From 12 films with (100) faces, find one with an ionisation energy of 5.54 eV, to within 0.10 eV. Candidates are calculated singly with HSE06 in VASP. The crystal structures were relaxed beforehand with another method, PBE.

For each candidate, earlier calculations provide the band gap:

<table>
<tr><th>candidate</th><th>crystal structure</th><th>film</th><th>band gap (eV)</th></tr>
<tr><td>MgCd4TeS4(100)</td><td>I-4m2</td><td>8.6 Å</td><td>1.95</td></tr>
<tr><td>Al3Sb2P(100)</td><td>I-4m2</td><td>4.2 Å</td><td>1.91</td></tr>
<tr><td>PbSbBrO2(100)</td><td>I4mm</td><td>3.9 Å</td><td>3.49</td></tr>
<tr><td>TaAs(100)</td><td>I4_1md</td><td>3.5 Å</td><td>0.50</td></tr>
<tr><td>InCuSe2(100)</td><td>Pmn2_1</td><td>8.3 Å</td><td>1.23</td></tr>
<tr><td>Si2Sn(100)</td><td>C2/m</td><td>6.2 Å, H-capped</td><td>1.80</td></tr>
<tr><td>BiSbSe3(100)</td><td>Pnma</td><td>17.4 Å</td><td>1.47</td></tr>
<tr><td>Ga3InO6(100)</td><td>–</td><td>12 Å, In at the surface</td><td>3.56</td></tr>
<tr><td>BiF3(100)</td><td>Pnma</td><td>9.8 Å</td><td>5.80</td></tr>
<tr><td>SrBiBrO2(100)</td><td>Cmcm</td><td>11.7 Å</td><td>2.72</td></tr>
<tr><td>ZrHfO4(100)</td><td>Cmmm</td><td>10.3 Å</td><td>4.16</td></tr>
<tr><td>GaIn2Sb3(100)</td><td>I-4m2</td><td>4.6 Å</td><td>1.34</td></tr>
</table>

For films with (100) faces, earlier results suggest that a larger band gap mostly comes with a higher ionisation energy. The candidates are picked with this in mind. The first candidate is ZrHfO4(100), with an ionisation energy of 8.02 eV. Since the value is too high, the search moves to a smaller band gap. The choice is InCuSe2(100) (1.23 eV), which gives 5.60 eV. Match found. The search is complete after two runs.